I want to find the number of layers at which MoSe2 (P6_3/mmc) has a band gap of 1.596 eV, within 0.040 eV. For this, I run HSE06@PBE calculations in GPAW 26.7.0. The geometries had been relaxed with PBE+D3(BJ) before I ran these calculations. My calculations are restricted to the settings 1, 2, 3 and 4 layers, so I cannot evaluate any value in between.

My first calculation is at 3 layers, with a result of 1.385 eV. Too low so far. Since a single point does not tell me the direction, I run at 4 layers as well and obtain 1.294 eV.

That was the wrong direction. Next I take 1 layer, on the other side, with a result of 2.096 eV. With the target between the values at 1 layer and 3 layers, the next run is at 2 layers. It yields 1.599 eV. This is within the tolerance, so I stop here.